**Screening indium vacancies in crystals that contain arsenic for a target defect formation energy**

Which of 11 indium vacancies in crystals that contain arsenic has a defect formation energy of 2.90 eV, to within 0.10 eV? To answer this, candidates are calculated one after another with PBEsol, using VASP 6.6.1. The candidates and their maximum shifts of a host atom, as known from earlier calculations, are summarised below.

| candidate | crystal structure | defect | max. shift of a host atom (Å) |
|---|---|---|---|
| GaIn3Sb2As2 | Pm | In vacancy (site 1 of 3), cell of 31 atoms | 0.8 |
| InAs | wurtzite | In vacancy, cell of 35 atoms | 0.4 |
| GaIn5As6 | Amm2 | In vacancy (next to 6 As and 2 In), cell of 23 atoms | 1.0 |
| Al2In2BAs5 | Cm | In vacancy (site 2 of 2), cell of 29 atoms | 0.5 |
| InBAsP | P3m1 | In vacancy, cell of 35 atoms | 0.6 |
| In3SbAs2 | Cm | In vacancy (site 1 of 6), cell of 23 atoms | 2.2 |
| In3Sb2As | P3m1 | In vacancy (next to 1 As and 3 Sb), cell of 23 atoms | 0.5 |
| In6As5P | Cm | In vacancy (site 6 of 6), cell of 23 atoms | 0.3 |
| In8As7P | I-42m | In vacancy (next to 3 As and 1 P), cell of 31 atoms | 0.4 |
| AlIn7Sb2As6 | Pm | In vacancy (site 1 of 7), cell of 31 atoms | 0.5 |
| In2SbAs | R3m | In vacancy (next to 3 As and 1 Sb), cell of 31 atoms | 0.9 |

Within indium vacancies in crystals that contain arsenic, earlier results suggest that the defect formation energy is mostly lower where the maximum shift of a host atom is larger. The candidates are chosen with this in mind.

The first candidate is the In vacancy in GaIn5As6, whose defect formation energy comes out as 0.85 eV. As the value is too low, the search moved to a smaller maximum shift of a host atom, taking the In vacancy in In6As5P (0.3 Å). The outcome was 3.40 eV. As the value is too high, the search moved to a larger maximum shift of a host atom, taking the In vacancy in InBAsP (0.6 Å). The outcome was 0.44 eV. Since the value falls short of the target, the next candidate was chosen with a smaller maximum shift of a host atom. This is the In vacancy in InAs, at 0.4 Å, and the result was 2.85 eV. This crystal meets the requirement, and the search is accordingly closed.